A step-by-step search among crystals that contain niobium for a target effective electron mass

In this example we search among 11 crystals that contain niobium. The goal is an effective electron mass of 1.73 mₑ, within 0.05 mₑ. We run mBJ calculations in VASP 6.6.1, one candidate after another. The structures used here were not relaxed with the same method. They were relaxed beforehand with PBEsol. The next table shows one known value per candidate. It is the band gap, taken from earlier calculations.

```
candidate  structure  band gap (eV)
Sr2NbBiO6       I4/m           2.67
K2NbBiO6       Fm-3m           1.12
KNbO3            R3m           2.93
KNaNb2O6          R3           3.08
LaScNb2O8        I-4           4.23
Li2TaNbO6        R-3           3.79
ScNbO4          Cmmm           2.96
NbBiO4          Cmmm           1.99
LiTaNbHO6         R3           3.75
Ba2ScNbO6       Amm2           2.11
KLiTaNbO6         R3           3.70
```

For crystals that contain niobium, a larger band gap mostly goes with a larger effective electron mass. Earlier results show this. It helps us pick the next candidate. We start with Sr2NbBiO6. The calculation gives 0.67 mₑ. This result is too low. So we pick a crystal with a larger band gap. We choose KNaNb2O6, whose band gap is 3.08 eV. It gives 0.86 mₑ. The target is higher than this. We move to a crystal with a larger band gap. That is KLiTaNbO6, at 3.70 eV. The result is 1.76 mₑ. This crystal fits. The search is over.